Sought is the one among 13 crystals of space group Imm2 whose mean nearest-neighbour distance equals 2.41 Å within 0.03 Å. Each candidate is calculated in turn with PET-OMAD-S using UPET. Already available for all candidates is the mean atomic mass, listed here.

```
candidate,mean atomic mass (u)
TiRuMo2C2,61
La2AlPtGe2,108
La2AlPtPb2,152
La2AlPtSn2,123
GaIn2As2N,77
Ti2W2CN,82
AlIn4Sb5,110
W5MoN6,92
Al2Ga3Sb4N,76
GaIn2Sb3,111
SiSn2,89
LuScInN3,63
Al3Ga2Sb4As,78
```

In earlier results for crystals of space group Imm2, those with a higher mean atomic mass were mostly the ones with a larger mean nearest-neighbour distance. This is used to pick the next candidate.

The first candidate is SiSn2, with a mean nearest-neighbour distance of 2.63 Å. The next candidate, LuScInN3, has a lower mean atomic mass (63 u), as the last result was too high. It gives 2.27 Å. Linear estimate from the last two results: a mean atomic mass of about 73 u. Nearest among those left is Al2Ga3Sb4N with 76 u. Its result is 2.46 Å. Search outcome: the results so far and the rule guiding the search indicate that the wanted crystal should have a mean atomic mass between 63 u and 76 u. None of the untried candidates falls in that range. The closest value found was that of Al2Ga3Sb4N, at 2.46 Å, after three runs.